We want to know at which pressure the volume per atom of LiBr (wurtzite) comes to 21.6 Å³, allowing 0.2 Å³ either way. PET-OMat-S calculations in UPET 0.3.1 will tell us. In this exercise, calculations are limited to 0, 1.5, 3 and 4.5 GPa.

The first run, at 0 GPa, gives 25.6 Å³. The current value is too high. We know that pressure lowers the volume per atom. That points to 1.5 GPa as the next setting, and it gives 23.9 Å³.

A straight line through the last two runs reaches the target at about 3.5 GPa. The nearest available setting is 3 GPa, which gives 22.7 Å³. Drawing a straight line through the last two results, we expect the target at about 4.4 GPa. We run at the closest available setting, 4.5 GPa, and get 21.7 Å³. The result is within the tolerance, and the search is finished after four runs.